## Search over share of Hg replaced by Zn for a chosen lattice parameter a of KHgSb (P-6m2)

Question: at which share of Hg replaced by Zn does the lattice parameter a of KHgSb (P-6m2) reach 4.8932 Å, within 0.0200 Å? I answer it with PET-OMat-S calculations in UPET. I can only run the calculations at 0, 33.3, 66.7 and 100 %.

Run 1, at 66.7 %, gives 4.6681 Å. The value is below the target, but one point is not enough to know which way to go. At 33.3 % I get 4.7802 Å. That moved the right way but not far enough, so I go further, to 0 %. It gives 4.8907 Å. The result matches the target of 4.8932 Å closely enough, so I end the search.

The table below gives every run in the order it was made.

```
share replaced (%)   a (Å)
66.7                4.6681
33.3                4.7802
0                   4.8907
```